The question was at which share of Ti replaced by Zr the Debye temperature of MgTi2O5 (Cmcm) reaches 582 K, within 4 K. It was answered by calculations with rigid-ion Morse in LAMMPS. Only 25, 50, 75 and 100 % are available as settings for these runs.

First, a run at 100 % was made, giving 554 K. Since the first run already used an extreme setting and its value came out too low, the search could only continue in one direction. The next run was made at 50 %, which gave 616 K.

The last two runs, joined by a straight line, reach the target at about 77 %. The run at 75 %, the nearest available setting, gave 584 K. The target of 582 K is met within the tolerance, so no further runs were needed.